The question here is which of 10 films with (0001) faces has a surface energy of 1.585 J/m², within 0.060 J/m², where the surface energy is calculated with PBE in GPAW one candidate at a time.

For each candidate, the mean nearest-neighbour distance is known from earlier work, and the table below summarises it.

| candidate | crystal structure | film | mean nearest-neighbour distance (Å) |
|---|---|---|---|
| Lu(0001) | hcp | 16.4 Å | 3.3843 |
| Pb(0001) | hcp | 17.9 Å | 3.4637 |
| Cs(0001) | hcp | 4.4 Å | 5.5462 |
| CuAu2(0001) | P-3m1 | 13.4 Å | 2.6905 |
| TlMo3Te3(0001) | P6_3/m | 9.2 Å | 2.7891 |
| NbCo3(0001) | P6_3/mmc | 4.1 Å | 2.4446 |
| Mn3Sn(0001) | P6_3/mmc | 8.6 Å | 2.5624 |
| Al3Ni2(0001) | P-3m1 | 9.8 Å | 2.4261 |
| GaRu3(0001) | P6_3/mmc | 8.7 Å | 2.6227 |
| K2O(0001) | P-3 | 18.1 Å | 2.6228 |

Among films with (0001) faces, a larger mean nearest-neighbour distance has mostly gone together with a lower surface energy in earlier results. We use this to choose the next candidate. Starting with Pb(0001), the surface energy is 0.253 J/m². Below target. The next choice is NbCo3(0001), with a smaller mean nearest-neighbour distance of 2.4446 Å. Its result is 2.557 J/m². The linear estimate from the last two results is a mean nearest-neighbour distance of about 2.8745 Å, so we take TlMo3Te3(0001), whose mean nearest-neighbour distance of 2.7891 Å is nearest among those left. It gives 0.720 J/m². A linear estimate based on the last two results points to a mean nearest-neighbour distance of about 2.6269 Å. Among the candidates still open, K2O(0001) (2.6228 Å) is nearest, giving 0.112 J/m². The result for K2O(0001) moved away from the target, against the rule of thumb, so the mean nearest-neighbour distance is clearly not all that counts. The search continues. Because the result is too low, we choose Mn3Sn(0001) next, whose mean nearest-neighbour distance of 2.5624 Å is smaller. Its value is 1.564 J/m². This is the crystal we were looking for, so the search ends here, after five runs.